### Searching crystals that contain magnesium for a target formation energy

The task is to find which of 13 crystals that contain magnesium has a formation energy of -0.499 eV/atom, within 0.070 eV/atom. The formation energy is calculated for one candidate at a time, with PBE in VASP. The volume per atom of every candidate is known from earlier calculations. It is listed below.

| candidate | structure | volume per atom (Å³) |
|---|---|---|
| MgZnIN | R3m | 17.6 |
| Li2MgSb2O7 | I4/mmm | 11.8 |
| Mg3Sn2S2 | R-3m | 23.3 |
| Li2LuMg | Heusler | 21.9 |
| MgZnHg2O4 | Pmmm | 13.0 |
| MgZnSiGeO6 | R3 | 9.7 |
| MgZnCd2S4 | I-4 | 23.7 |
| MgZn3CdO5 | R3m | 13.2 |
| BaSrMg2 | Cm | 39.0 |
| Mg6TeSe2S3 | P4/mmm | 20.4 |
| MgZnSi2N4 | P2_1 | 10.7 |
| MgPd3 | Cmmm | 15.6 |
| Cs2Mg2BiSb | P4mm | 38.7 |

The candidates are crystals that contain magnesium. For such crystals that contain magnesium, earlier results link a larger volume per atom with a higher formation energy in most cases. The choice relies on this link.

The search starts with MgZnSiGeO6. The result is -2.131 eV/atom. Too low. The next pick is Cs2Mg2BiSb, whose volume per atom is larger, at 38.7 Å³. The result is -0.535 eV/atom. This crystal is the one sought. The search ends.